Screening crystals of space group Pmmm that contain palladium by maximum zone-centre phonon frequency without LO shift

Which of 14 crystals of space group Pmmm that contain palladium has a maximum zone-centre phonon frequency without LO shift of 278 cm⁻¹, within 7 cm⁻¹? I calculate the maximum zone-centre phonon frequency without LO shift with PET-OMat-S in UPET, one candidate at a time. Each candidate's mean atomic mass is known beforehand and appears below.

```
candidate,mean atomic mass (u)
MnCoNiPd,69.7
MnCoPdPt,103.8
Co3PdSi8,42.3
Co2NiPd,70.7
FeCoPdRh,81.0
GaCu2Ag3Pd2,91.7
FePd3,93.8
Mn2Ni5Pd,63.7
CoNiPdPt,104.8
FeCoNiPd,70.0
Pd5Pt,121.2
FeCo2Pd,70.0
Fe2CoPd,69.3
ZrTi2PdSi4,50.7
```

In earlier results for crystals of space group Pmmm that contain palladium, the maximum zone-centre phonon frequency without LO shift mostly falls as the mean atomic mass rises, so a higher mean atomic mass points to a lower maximum zone-centre phonon frequency without LO shift. I picked candidates on that basis. My first calculation is for Fe2CoPd and gives 232 cm⁻¹. The last result falls short, so I turn to ZrTi2PdSi4, whose mean atomic mass of 50.7 u is lower. This gives 375 cm⁻¹. Drawing a straight line through the last two results, I expect the target at a mean atomic mass of about 63.3 u. Mn2Ni5Pd, with 63.7 u, is nearest and gives 274 cm⁻¹. It matches the target of 278 cm⁻¹, so the search ends with this crystal.